Using PBE0@PBE in GPAW 26.7.0, we calculate the electron affinity of 10 films that contain tellurium one after another until one reaches 2.90 eV within 0.05 eV. A relaxation with PBEsol provides the crystal structures used here. The table below lists the band gap of each candidate from earlier calculations.

| candidate | crystal structure | film | band gap (eV) |
|---|---|---|---|
| Li2Ga2TeS3(11-20) | – | 8 Å, Te at the surface | 3.4 |
| Zn4TeS3(11-20) | P3m1 | 9.8 Å | 3.3 |
| NaSbTe2(11-20) | R-3m | 10.9 Å | 1.6 |
| Cd4TeSe3(10-10) | – | 15 Å, Te at the surface | 2.0 |
| CaPbTe2(11-20) | R-3m | 4.5 Å | 3.5 |
| MgZn2Te2Se(100) | Imm2 | 8.5 Å | 3.6 |
| TeSe5(100) | C2 | 5.3 Å | 1.5 |
| Ge2SnPb3Te6(110) | – | 10 Å, Ge at the surface | 1.3 |
| Zn3TeSeS(11-20) | P3m1 | 8.1 Å | 3.5 |
| Pb5Te2Se3(100) | C2/m | 6.4 Å | 2.0 |

The choice follows a trend from earlier results for films that contain tellurium: those with a larger band gap mostly show a smaller electron affinity.

Starting with TeSe5(100), we find an electron affinity of 4.98 eV. This is too high, so we turn to a crystal with a larger band gap: MgZn2Te2Se(100), with 3.6 eV, gives 2.80 eV. Being below the target, this points to a crystal with a smaller band gap, and CaPbTe2(11-20), at 3.5 eV, yields 2.28 eV. The result for CaPbTe2(11-20) moves away from the target, against the rule of thumb, so band gap alone does not determine the outcome. We continue the search. To bring the value up, we select Zn4TeS3(11-20), whose band gap of 3.3 eV is smaller, and obtain 2.87 eV. This crystal meets the requirement, and no further candidates need checking.